The goal is the biaxial strain in the (001) plane at which K2MnF4 (I4/mmm) has an in-plane stress of 0.414 GPa, to within 0.080 GPa. Each run uses PBEsol in the unnamed code. Runs are possible only at -1, -0.5, +0.5 and +1 %.

At −0.5 %, the result is −0.412 GPa.

The value so far is too low. Since more stretching needs more tensile stress, the next setting is +0.5 %. It gives 0.387 GPa. This is within the tolerance. The search ends.